## How the density of states near the Fermi level of Ti (hcp) responds to share of Ti replaced by Al

At which share of Ti replaced by Al does Ti (hcp) have a density of states near the Fermi level of 0.5 states/eV per atom, to within 0.1 states/eV per atom? We address this with PBEsol calculations in SIESTA 5.4.2. Structural relaxation was done separately, using PBE. Only the settings 0, 16.7, 50, 83.3 and 100 % were available for the runs.

A first calculation at 50 % returns 0.9 states/eV per atom. The value is too high. A single run cannot show the trend, so we also run at 0 %. That gives 1.2 states/eV per atom.

The direction of the last step was wrong. A run at 83.3 %, on the other side, yields 0.8 states/eV per atom. The direction was right, but the step was too small. A run at 100 % goes further and yields 0.4 states/eV per atom. The tolerance is met, and the search stops after four runs.